Among 11 crystals that contain scandium, a crystal with a band gap of 2.809 eV, within 0.100 eV, is sought. Candidates are calculated one after the other with vdW-DF in SIESTA.

Below, the candidates are listed together with their formation energy, known from earlier calculations.

| candidate | formation energy (eV/atom) |
|---|---|
| ScN (rock salt) | -2.218 |
| ScAl3O6 (R3) | -3.276 |
| ScAl2InO6 (Imm2) | -2.875 |
| NaScO2 (I4_1/amd) | -3.039 |
| Sc4In3N7 (R3m) | -1.156 |
| ScNbPb2O6 (Amm2) | -2.505 |
| ScTi5 (P-62m) | 0.020 |
| ScHf5 (P-62m) | -0.018 |
| ScTa5 (P-62m) | 0.275 |
| LaScO3 (I4/mcm) | -3.768 |
| ScTaPb2O6 (Amm2) | -2.573 |

In choosing candidates, use is made of earlier results for crystals that contain scandium, in which a smaller band gap was mostly found where the formation energy was higher.

A first calculation was made for Sc4In3N7, giving 0.934 eV.

To bring the result up, a candidate with a lower formation energy is needed. The next calculation is for ScTaPb2O6, with a formation energy of -2.573 eV/atom, and gives 2.866 eV.

The target of 2.809 eV is met by this crystal, so the search is ended here.